### Dependence of the mean nearest-neighbour distance of Ba2NbFeO6 (P4/mmm) on the biaxial strain in the (001) plane

A search was made for the biaxial strain in the (001) plane at which the mean nearest-neighbour distance of Ba2NbFeO6 (P4/mmm) equals 2.1456 Å to within 0.0010 Å, using PBEsol as implemented in VASP. Calculations are available only at 0, +0.8, +1.6 and +2.4 %, so the search is confined to these settings.

A first run at 0 % produces 2.1385 Å.

Because stretching a crystal usually moves its atoms apart, a result that is too low points to the side of the range where +0.8 % lies, and the run at that setting gave 2.1449 Å. That result falls within the tolerance, which brought the search to an end.